# Picking out one of the crystals that contain chlorine with a given maximum zone-centre phonon frequency without LO shift

Here there are 11 crystals that contain chlorine, and the goal is the one whose maximum zone-centre phonon frequency without LO shift comes to 767 cm⁻¹, within 10 cm⁻¹. Each candidate is calculated separately with r2SCAN, using the unnamed plane-wave code.

Here is the mean atomic mass for each candidate, known before we start:

| candidate | mean atomic mass (u) |
|---|---|
| Cd2AsCl (R3m) | 83.80 |
| Cs4HfGeCl12 (R-3m) | 67.12 |
| LiCuBrCl (P3m1) | 46.46 |
| Na3CrCl6 (P-31c) | 33.37 |
| Cs2InAgCl6 (Fm-3m) | 70.12 |
| Cs4TiGeCl12 (R-3m) | 59.86 |
| Cd3Br2Cl2F2 (Fmmm) | 67.33 |
| Li2HCl (R-3m) | 12.58 |
| Cs2LiYCl6 (Fm-3m) | 57.44 |
| KNa2Cl3 (Immm) | 31.90 |
| BaSrSbCl (P4/mmm) | 95.54 |

What guides the choice is a trend in earlier results for crystals that contain chlorine: where the mean atomic mass is higher, the maximum zone-centre phonon frequency without LO shift is mostly lower.

Beginning with Na3CrCl6, we get a maximum zone-centre phonon frequency without LO shift of 349 cm⁻¹.

The value is too low. The next choice is therefore Li2HCl, which has a lower mean atomic mass of 12.58 u, and its result is 766 cm⁻¹.

So this is the crystal we were looking for.